Using GPAW with PBEsol, the minimum direct gap is calculated for one of 12 crystals of three elements after another, until one comes within 0.1 eV of 5.8 eV. Each crystal structure had first been relaxed with PBE, and these calculations build on that.

Below is the mean atomic mass of each candidate, known beforehand.

| candidate | structure | mean atomic mass (u) |
|---|---|---|
| Ga6AsP5 | Pmm2 | 54.01 |
| SnSiO4 | Fmmm | 35.13 |
| GaAlP2 | P3m1 | 39.66 |
| CsBiF6 | R-3 | 56.98 |
| ZnIn2O4 | spinel | 51.29 |
| Sc3AlO6 | R3 | 25.78 |
| Ba2ZrS4 | I4/mmm | 70.59 |
| MgTiO3 | R-3 | 24.03 |
| MgSiO3 | R-3 | 20.08 |
| Si2SnO6 | C2 | 30.10 |
| Cd2SeS | Pmn2_1 | 83.96 |
| Ba2TeO | R-3m | 104.56 |

For crystals of three elements, earlier results point to a simple pattern: the mean atomic mass and the minimum direct gap tend to move in opposite directions. A higher mean atomic mass mostly means a smaller minimum direct gap, and the choice follows from that.

1. The first crystal calculated is ZnIn2O4. Its minimum direct gap is 1.1 eV.
2. The value falls short, so the search turns to MgTiO3, whose mean atomic mass is lower at 24.03 u. Its result is 3.6 eV.
3. Since the result is below the target, a crystal with a lower mean atomic mass comes next. MgSiO3, at 20.08 u, gives 5.9 eV.

This crystal is within the tolerance, and the search is complete.